This search covers 11 crystals that contain lutetium. The aim is a band gap of 4.032 eV, with a tolerance of 0.200 eV, and the band gap is computed with r2SCAN in GPAW for one candidate at a time. The crystal structures were relaxed beforehand with PBE, a different method from the one used for these values. The mean atomic mass is already known for each candidate and is listed in the table below.

\begin{tabular}{lr}
\hline
candidate & mean atomic mass (u) \\
\hline
LuTaO4 (Cmmm) & 70.0 \\
LuAlBi2O6 (R3) & 71.6 \\
LuScTa2O8 (P2) & 59.2 \\
LuTaO4 (P-4m2) & 70.0 \\
BaLuAl4Ge4 (P2/m) & 71.1 \\
LuGa2InO6 (R3) & 52.5 \\
LaLu2ScO6 (P3m1) & 63.0 \\
LuScF6 (P-3m1) & 41.7 \\
LuSc2AlO6 (R3) & 38.8 \\
LuTl3 (Cu3Au type) & 197.0 \\
LaLuTa2O8 (P2) & 67.0 \\
\hline
\end{tabular}

A useful guide comes from earlier results for crystals that contain lutetium: where the mean atomic mass is higher, the band gap is mostly smaller. The search begins with LuScTa2O8, with a band gap of 4.518 eV. Since the value is too high, we picked LuTaO4 (Cmmm), which has a higher mean atomic mass of 70.0 u. The result is 3.136 eV. From a linear estimate through the last two points, the target corresponds to a mean atomic mass near 63.0 u. The closest candidate left is LaLu2ScO6, at 63.0 u, which yields 3.893 eV. That matches the target of 4.032 eV within the tolerance, and the search ends after three runs.